Finding a crystal with the right density of states near the Fermi level among crystals of space group R-3m that contain fluorine

Among 11 crystals of space group R-3m that contain fluorine, which one has a density of states near the Fermi level of 0.74 states/eV per atom, within 0.02 states/eV per atom? We calculate the density of states near the Fermi level one candidate at a time with PBEsol in VASP. Here is the mean nearest-neighbour distance for each candidate, taken from earlier calculations:

| candidate | mean nearest-neighbour distance (Å) |
|---|---|
| Mn2PF | 2.34 |
| Fe2NF | 1.90 |
| TlCuF4 | 2.09 |
| Cu2PF | 2.32 |
| Cd2PF | 2.63 |
| Ag4AsF | 2.46 |
| Mn2NF | 1.91 |
| TiOF | 2.09 |
| La2CF | 2.63 |
| Ni2PF | 2.23 |
| Cd2NF | 2.38 |

For crystals of space group R-3m that contain fluorine, earlier results show that the mean nearest-neighbour distance and the density of states near the Fermi level mostly move in opposite directions, with a larger mean nearest-neighbour distance going along with a lower density of states near the Fermi level, and that guides the search.

First up is Cd2PF, which gives 0.19 states/eV per atom. Since that is too low, TlCuF4, with a smaller mean nearest-neighbour distance of 2.09 Å, is next. Result: 0.62 states/eV per atom. The linear estimate from the last two results is a mean nearest-neighbour distance of about 1.94 Å. Of those left, Mn2NF is nearest, with 1.91 Å, and it comes out at 0.75 states/eV per atom. That matches the target of 0.74 states/eV per atom, so this is the crystal the search was after.